# Search among crystals that contain oxygen for a target density

Calculations with PBE+D3(BJ) in SIESTA are made for one candidate at a time to find which of 11 crystals that contain oxygen has a density of 5.3 g/cm³ to within 0.1 g/cm³.

Values of mean atomic mass, available for all candidates, are given in the following table.

| candidate | structure | mean atomic mass (u) |
|---|---|---|
| ZnSnO2 | P4mm | 54 |
| MgZnCd2O4 | Amm2 | 47 |
| CdO | rock salt | 64 |
| GeO2 | P3_221 | 35 |
| SiO2 | I4_1/amd | 20 |
| Li2O | antifluorite | 10 |
| SiO2 | P6_222 | 20 |
| CO2 | Ima2 | 15 |
| Zn4S3O | P3m1 | 47 |
| ZnSnO2 | Imma | 54 |
| Li6IClO2 | P4/mmm | 24 |

Guiding rule, from earlier results for crystals that contain oxygen: the mean atomic mass and the density mostly rise together, so a higher mean atomic mass points to a higher density.

Run 1: ZnSnO2 (P4mm), 5.5 g/cm³.

Above target. The next candidate, MgZnCd2O4, has a lower mean atomic mass of 47 u and returns 5.3 g/cm³.

MgZnCd2O4 gives 5.3 g/cm³, which is within tolerance. The search is complete after two runs.